Screening crystals of space group P4/mmm for a chosen value of degree of spin polarisation near the Fermi level

Using vdW-DF in SIESTA 5.4.2, we calculate the degree of spin polarisation near the Fermi level of 9 crystals of space group P4/mmm one at a time until one reaches 16.16 %, within 3.00 %. All structures had been relaxed with PBEsol before the properties were calculated with a different method. Each candidate's mean atomic mass is known already. These values are listed below.

```
candidate   mean atomic mass (u)
FeNi                       57.27
MnFePd6                    93.66
La2CoSiO6                  46.08
CoNi2Cu4Pt                 78.20
KYCo2O6                    34.19
MnFeNi6                    57.87
CoNi2PtMo4                 94.40
MnFePt6                   160.16
La2HfCoO6                  61.12
```

To decide which candidate to try, we rely on earlier results for crystals of space group P4/mmm, in which those with a higher mean atomic mass mostly have a lower degree of spin polarisation near the Fermi level.

La2CoSiO6 is calculated first, and its degree of spin polarisation near the Fermi level is 73.35 %. That is too high, so the next candidate should have a higher mean atomic mass: MnFePt6, with 160.16 u, which gives 0.54 %. Since the result is below the target, we turn to a crystal with a lower mean atomic mass, namely MnFePd6 (93.66 u). It gives 25.09 %. The value is too high. A higher mean atomic mass should help, so we take CoNi2PtMo4, whose mean atomic mass is 94.40 u, and obtain 2.12 %. After four runs, the search stops without finding the crystal it was meant to find. The rule behind the search and the values obtained so far place the wanted mean atomic mass between 93.66 u and 94.40 u, but no remaining candidate has a mean atomic mass in that range. Of the crystals computed, MnFePd6 came closest, with 25.09 %.